The question here is at which share of Se replaced by Te the longitudinal speed of sound of ZnSe (zinc blende) reaches 3.832 km/s, within 0.030 km/s. I answered it with PBEsol calculations in VASP 6.6.1. I should say that runs are possible at 0, 25, 50, 75 and 100 % and at nothing in between.

The first run, at 0 %, gave 4.414 km/s. Next comes 50 %, with a result of 3.999 km/s. The reason for this choice is that the first run, at an end of the available settings, gave a value that was too high, which leaves only one side open. A straight line through the last two runs reaches the target at about 70 %. The nearest setting available is 75 %, which gave 3.898 km/s. A linear estimate from the last two runs gives about 91 %. The next run was therefore at 100 %, the nearest available setting, with a result of 3.816 km/s. This result is close enough to 3.832 km/s, so no further runs are needed. The search took four runs in total.